YCuO2 (P6_3/mmc): setting the strain normal to the plane by biaxial strain in the (0001) plane

For YCuO2 (P6_3/mmc), runs with MACE-MPA-0 in MACE 0.3.16 search for the biaxial strain in the (0001) plane that brings the strain normal to the plane to −0.299 %, within 0.070 %. Runs are possible only at -1, -0.5, +0.5 and +1 %.

The search begins at +1 %, with a result of −0.684 %.

Next is +0.5 %, chosen because a crystal that is stretched in a plane usually gets thinner across it and the value so far is too low. It gives −0.344 %.

The target of −0.299 % is met within the tolerance, and the search is complete after two runs.